### Search for a wanted formation energy among crystals that contain tungsten

Out of 14 crystals that contain tungsten, one with a formation energy of -0.432 eV/atom is wanted, within 0.100 eV/atom. The formation energy of each candidate is calculated separately, with PBEsol in VASP 6.6.1.

From earlier calculations, the mean nearest-neighbour distance is already known for each candidate. The values are as follows.

```
candidate         mean nearest-neighbour distance (Å)
WMoB (P3m1)                                    2.1554
WMoSn2S8 (Pmm2)                                2.4272
CoW3 (Fm-3m)                                   2.6616
Nb5W3 (Cmm2)                                   2.7522
Hf3WO8 (Amm2)                                  2.0664
TaWSi2Ge2 (C2)                                 2.5653
TaW2 (Fmmm)                                    2.7281
HfWC (Pnma)                                    2.1558
Sr2CuWO6 (Fm-3m)                               2.1028
PdWMoSi3 (Amm2)                                2.5586
CdHgW2O8 (P2)                                  1.9145
Ag2WGeSe6 (R3)                                 2.4843
CuW (CsCl type)                                2.5990
WSb2S6 (Aea2)                                  2.3500
```

The selection is guided by a trend seen in earlier results for crystals that contain tungsten: a larger mean nearest-neighbour distance mostly comes with a higher formation energy. The first candidate is Hf3WO8, and its formation energy comes out at -3.069 eV/atom. This is too low, so the next candidate has a larger mean nearest-neighbour distance: Nb5W3, whose mean nearest-neighbour distance is 2.7522 Å. It gives -0.033 eV/atom. A linear estimate puts the target at a mean nearest-neighbour distance of about 2.6621 Å. Of the remaining crystals, CoW3 comes closest with 2.6616 Å, and its calculation gives 0.249 eV/atom. Against expectation, CoW3 lies further from the target. The mean nearest-neighbour distance alone does not decide the outcome, so the search goes on. Since the value is too high, the next choice is Ag2WGeSe6, with a smaller mean nearest-neighbour distance of 2.4843 Å. The result is -0.126 eV/atom. A linear estimate from the last two results places the target near a mean nearest-neighbour distance of 2.3396 Å. The closest remaining candidate is WSb2S6 (2.3500 Å), which gives -0.203 eV/atom. This is too high, so the next candidate has a smaller mean nearest-neighbour distance: HfWC, whose mean nearest-neighbour distance is 2.1558 Å. It gives -0.439 eV/atom. With this result, the search for a crystal near -0.432 eV/atom is complete.